The aim is to find the share of N replaced by P that brings the mean nearest-neighbour distance of AlN (single layer) to 2.255 Å, within 0.020 Å. Each run is a PBEsol calculation in ABINIT. For reference, the available settings are 0, 25, 50, 75 and 100 %, and no others.

The search starts at 75 %, with a result of 2.025 Å. The value is below the target, and a single run cannot tell the direction, so we try 50 % next. The result is 1.921 Å. The last step went the wrong way, so the next run is at 100 %, on the other side. It gives 2.263 Å. With this, the target of 2.255 Å is reached within the tolerance, and no further runs are needed. Between the runs made, 2.255 Å is reached at about 99.2 %, according to an interpolation.